At which pressure does the minimum direct gap of SiO2 (P3_121) come to 8.038 eV, within 0.030 eV? This is determined with HSE06@PBE in GPAW. Structural relaxation was carried out beforehand with PBE. The accessible settings are limited to 0, 3, 6 and 12 GPa.

We start at 0 GPa, which gives 7.834 eV. The first run, at the limit of the available settings, gave too low a value. Only the settings on one side are left, and 6 GPa is tried next: 8.162 eV. From a straight line through the last two results, the target lies at about 3.7 GPa. We run at 3 GPa, the nearest setting available, and obtain 8.035 eV. The result matches the target of 8.038 eV within tolerance, and no further runs are needed.